Searching crystals of space group C2/m for a target minimum direct gap

We seek a crystal among 12 crystals of space group C2/m with a minimum direct gap of 4.73 eV, within 0.20 eV. The minimum direct gap is computed for one candidate at a time. The calculations use revTPSS in VASP. A separate relaxation with PBE gave the crystal structures. The mean atomic mass is known for all candidates. The table gives it.

| candidate | mean atomic mass (u) |
|---|---|
| AlBiO3 | 56.79 |
| Ba2TaBiO6 | 76.06 |
| InCu7O4 | 51.97 |
| RbAuBr3 | 104.43 |
| Tl2BiSbTe4 | 156.24 |
| NaAg4I5 | 108.90 |
| CsAuBr3 | 113.92 |
| In2Si2O7 | 36.16 |
| YScSi2O7 | 27.46 |
| YAlSi2O7 | 25.82 |
| MgTiO3 | 24.03 |
| Y2Si2O7 | 31.45 |

We limit the rule to crystals of space group C2/m. For these, earlier results show that a higher mean atomic mass mostly means a smaller minimum direct gap. The next candidate is chosen accordingly. First candidate: NaAg4I5, with a minimum direct gap of 1.52 eV. This is too low. So a crystal with a lower mean atomic mass comes next. That is YScSi2O7, with a mean atomic mass of 27.46 u. It gives 4.75 eV. This crystal meets the target of 4.73 eV. The search stops here.